Finding the strain along [100] under uniaxial stress that gives SiO2 (I4/mmm) a chosen volume per atom

For SiO2 (I4/mmm), I searched for the strain along [100] under uniaxial stress that gives a volume per atom of 17.220 Å³ within 0.020 Å³, using calculations with r2SCAN in VASP. Only -3, -2, -1 and 0 % could be used as settings in my runs.

For a starting point I chose -3 %. This gave 17.178 Å³. The value so far was too low. Since stretching a crystal usually gives it more volume, I moved to -1 %, which gave 17.389 Å³.

Between -3 % and -1 % the result passes the target, so I ran -2 % next. This gave 17.294 Å³. My search ended without a suitable setting. The target of 17.220 Å³ falls between the results of -3 % and -2 %, and since these are neighbours, there is nothing in between to try. The closest result is 17.178 Å³, for -3 %. Interpolating linearly, I would expect the target at about -2.6 %.